Which share of F replaced by Cl gives LiF (rock salt) a volume per atom of 10.972 Å³, to within 0.400 Å³? PBEsol runs in GPAW settle this. Only the settings 0, 25, 50, 75 and 100 % are available for runs.

First run: 75 %, giving 14.767 Å³. Too high. With one run the direction is unknown, so a second run is made at 100 %. It gives 16.400 Å³.

By a straight line through the last two points, the target lies at about 17 %. 25 % is nearest and gives 10.761 Å³. The result is close enough to 10.972 Å³, and the search is complete after three runs.